Using VASP with PBE, we search for the shear strain between [0001] and [1-100] at which the density of states near the Fermi level of Fe2RuBiO6 (R3) comes to 0.53 states/eV per atom within 0.01 states/eV per atom. The choice is restricted to the settings 0, +1.8, +3.6 and +5.4 %, since runs are possible at these values only.

The first run, at 0 %, gives 0.56 states/eV per atom.

With the first run already at an end of the range and its value too high, there was just one direction left to go. Moving that way to +3.6 % gave 0.49 states/eV per atom.

A straight line through the last two runs reaches the target at about +1.5 %. The nearest available setting is +1.8 %, which gives 0.52 states/eV per atom.

This meets the tolerance, and the search ends here, having taken three runs in total.